Search over share of P replaced by N for a target formation energy of In4AsP3 (P-43m)

The question addressed is at which share of P replaced by N the formation energy of In4AsP3 (P-43m) reaches -0.1025 eV/atom, within 0.0100 eV/atom. This is answered by LDA calculations in CP2K 2026.2. For this question, results can be obtained at 0, 33.3, 66.7 and 100 % only.

A first run was made at 0 %, giving -0.2146 eV/atom.

As the value from the first run, made at the edge of the available settings, was too low, only settings on one side are left to be considered. The run with 66.7 % gives -0.0278 eV/atom.

A straight line through the last two runs reaches the target at about 40 %. The nearest available setting, 33.3 %, was run next and gave -0.0996 eV/atom.

The value is accepted, since it falls within the tolerance of the target. The search ends after three runs.